Finding the strain along [001] under uniaxial stress that gives SrZrTiPbO6 (P4mm) the wanted transverse strain

I searched for the strain along [001] under uniaxial stress that gave SrZrTiPbO6 (P4mm) a transverse strain of -0.37 % within 0.08 %, calculating each setting with PBEsol in VASP 6.6.1. Runs were possible at -3, -1.5, +1.5 and +3 % and at no other settings.

My first run was at -1.5 %. It gave 0.43 %.

With the result too high, I used the fact that a crystal that is stretched in one direction usually shrinks across it to pick the side of the next step. +3 % gave -0.80 %.

Drawing a straight line through the last two results put the target at roughly +1.4 %, so I ran the closest available setting, +1.5 %. It gave -0.41 %.

That was within the tolerance of the target, so the search stopped there.